Calculations with PET-OMAD-S in UPET 0.3.1 are carried out at several values of the pressure until the lattice parameter c of ZnPb2TeS2 (I4mm) lies within 0.05 Å of 20.21 Å. The available runs are limited to the settings 0, 1.5, 3, 4.5 and 6 GPa.

The first calculation, at 6 GPa, yields 19.77 Å. It is known that pressure usually shortens the lattice parameters. With the current value too low, the appropriate next setting is therefore 4.5 GPa, giving 19.93 Å. The straight line through the two most recent results meets the target at about 1.9 GPa. The nearest possible setting is 1.5 GPa, and it gives 20.35 Å. A linear estimate from the last two results places the target near 2.5 GPa. The closest setting that can be used is 3 GPa, which yields 20.12 Å. The search ends without a setting within the tolerance. Neighbouring settings 1.5 GPa and 3 GPa give results on either side of 20.21 Å. Of these, 3 GPa is closer, with 20.12 Å. Interpolating linearly places the target at about 2.4 GPa.

Table of runs, in order of execution:

```
pressure (GPa)  c (Å)
6               19.77
4.5             19.93
1.5             20.35
3               20.12
```